## Identifying a crystal with a target substitution energy among carbon-doped crystals

Which of 11 carbon-doped crystals has a substitution energy of 4.497 eV, within 0.100 eV? We calculated the substitution energy with LDA in VASP, one candidate at a time.

The change in volume per atom of each candidate, known from earlier calculations, is listed in the following table.

| candidate | crystal structure | defect | change in volume (%) |
|---|---|---|---|
| BN | wurtzite | C-doped, cell of 36 atoms | 0.80 |
| ScAlInN3 | P3m1 | C-doped, cell of 24 atoms | 1.08 |
| Mg2SiGeN4 | Pc | C-doped, cell of 32 atoms | 1.17 |
| Nb3B2 | P4/mbm | C-doped, cell of 30 atoms | −0.65 |
| AlB5N6 | Cm | C-doped, cell of 48 atoms | 0.51 |
| GaAlN2 | P-4m2 | C-doped, cell of 32 atoms | 0.93 |
| Si9Ge3N16 | P1 | C-doped, cell of 28 atoms | 1.51 |
| GaAs | wurtzite | C-doped, cell of 36 atoms | −3.46 |
| InN | wurtzite | C-doped, cell of 36 atoms | 0.42 |
| ZnGeN2 | R3m | C-doped, cell of 28 atoms | −0.18 |
| TiMoN2 | P-6m2 | C-doped, cell of 36 atoms | 0.35 |

Among carbon-doped crystals, a larger change in volume per atom has mostly been found together with a higher substitution energy in earlier results, and the selection of candidates was guided accordingly.

1. The calculation for C-doped InN, taken first, gives 3.649 eV.
2. As the result falls short of the target, we turned to a crystal with a larger change in volume per atom, namely C-doped Mg2SiGeN4 (1.17 %), which yields 4.649 eV.
3. Fitting a straight line to the last two points, the target corresponds to a change in volume per atom near 1.06 %. C-doped ScAlInN3, at 1.08 %, is the nearest candidate left and yields 4.444 eV.

This crystal thus satisfies the target of 4.497 eV within the tolerance and is the one sought.